**Which of the crystals of space group P3m1 has the wanted density**

Using PET-MAD-S 1.6+D3(BJ) in UPET, I went through 14 crystals of space group P3m1 one at a time to find one with a density of 4.17 g/cm³, allowing 0.10 g/cm³.

For every candidate the mean atomic mass was already available, as listed below.

| candidate | mean atomic mass (u) |
|---|---|
| Zn2Cd4TeS5 | 72.36 |
| Ga7InSb8 | 98.56 |
| YGa2N3 | 45.06 |
| MgZnHgS3 | 64.41 |
| W4Se7S | 110.02 |
| In8Te2Se5S | 100.04 |
| WMoTeS3 | 83.93 |
| In3As2P | 87.55 |
| ZnCd2SeS2 | 72.22 |
| Zn3SeS2 | 56.54 |
| Zn2PBr | 60.41 |
| Ga4TeSe2S | 74.56 |
| Hf4SeS7 | 84.78 |
| ZrHfTi2S8 | 51.83 |

I relied on a trend seen in earlier results for crystals of space group P3m1: a higher mean atomic mass mostly came with a higher density.

The search began with Ga4TeSe2S, for which I got 4.96 g/cm³. The result was above the target, so the next candidate needed a lower mean atomic mass. I chose Zn2PBr (60.41 u), which gave 4.34 g/cm³. A linear estimate from the previous two results put the target at a mean atomic mass near 56.53 u. Next was Zn3SeS2, whose mean atomic mass of 56.54 u was the closest left, and it came out at 4.63 g/cm³. The step to Zn3SeS2 led away from the target, against expectation, so the mean atomic mass did not tell the whole story. The search continued. Since the value was too high, I went for ZrHfTi2S8, with a lower mean atomic mass of 51.83 u. It came out at 4.14 g/cm³. The result was within the tolerance, so the search among the crystals ended here after four runs.